**Screening crystals of space group P-3m1 for a chosen value of the maximum zone-centre phonon frequency without LO shift**

The task is to find, among 15 crystals of space group P-3m1, a crystal whose maximum zone-centre phonon frequency without LO shift is 186.50 cm⁻¹ to within 10.00 cm⁻¹. Candidates are computed one by one with PBE in GPAW.

The following table collects the volume per atom of the candidates, as found in earlier calculations.

| candidate | volume per atom (Å³) |
|---|---|
| Al6CuPt2 | 17.16 |
| Al3NiCu2 | 12.88 |
| MgCd2O3 | 12.21 |
| Al6Cu2Ru | 16.55 |
| SrMg2N2 | 14.68 |
| BaMg2Bi2 | 34.90 |
| MnCdTe2 | 26.58 |
| Sn3Se2S | 26.73 |
| CaCd2As2 | 24.71 |
| LuF3 | 14.40 |
| Na3ICl2 | 26.69 |
| KLiCu2Te2 | 23.84 |
| CoNiTe4 | 23.06 |
| Mg2PbN2 | 14.88 |
| ScTaS2 | 16.30 |

In earlier results for crystals of space group P-3m1, candidates with a larger volume per atom have mostly had a lower maximum zone-centre phonon frequency without LO shift, which points the search in a useful direction.

Our first choice is Al6Cu2Ru. Its maximum zone-centre phonon frequency without LO shift is 294.24 cm⁻¹. The result lies above the target. We therefore move to CoNiTe4, with a larger volume per atom of 23.06 Å³, and obtain 226.01 cm⁻¹. A linear estimate based on the last two results suggests a volume per atom of about 26.83 Å³. We therefore calculate Sn3Se2S, whose volume per atom of 26.73 Å³ is the nearest remaining, and find 191.32 cm⁻¹. The search is therefore over: this crystal meets the requirement.